## A crystal with a set band gap among crystals that contain selenium

Which of 15 crystals that contain selenium has a band gap of 1.04 eV, within 0.10 eV? The band gap is calculated for one candidate at a time, with HSE06 in the unnamed plane-wave code. The mean atomic mass is already known for every candidate:

| candidate | structure | mean atomic mass (u) |
|---|---|---|
| CuGeAsSe | R3m | 72.52 |
| Al4GeSb2Se | I-42m | 62.88 |
| Pb2TeSe | Pmmm | 155.24 |
| Mg2TiGeSe6 | R3 | 64.29 |
| Mg2HfGeSe6 | R3 | 77.36 |
| Mg6TeSe5 | C2/m | 55.69 |
| Li2SeC2SN2 | Pm | 22.12 |
| Bi2SeO6 | Ccce | 65.88 |
| Zn3Hg2Se5 | Imm2 | 99.22 |
| MgCd2Se3 | Cc | 81.01 |
| ZnCu2GeTe2Se2 | P1 | 84.78 |
| Ba2SrRuSe6 | R-3 | 93.72 |
| LiGa3As2Se2 | P-4m2 | 65.49 |
| TeSe3 | R-3c | 91.13 |
| MgCdSe2 | Cm | 73.66 |

For crystals that contain selenium, earlier results link mean atomic mass and band gap. A higher mean atomic mass mostly means a smaller band gap. The next candidate is chosen on that basis. Candidate 1 is Li2SeC2SN2. The calculated band gap is 5.30 eV. The result is above the target. Zn3Hg2Se5 has a higher mean atomic mass (99.22 u) and is tried next. It gives 1.10 eV. The target was 1.04 eV. This crystal meets it. No further candidates are needed.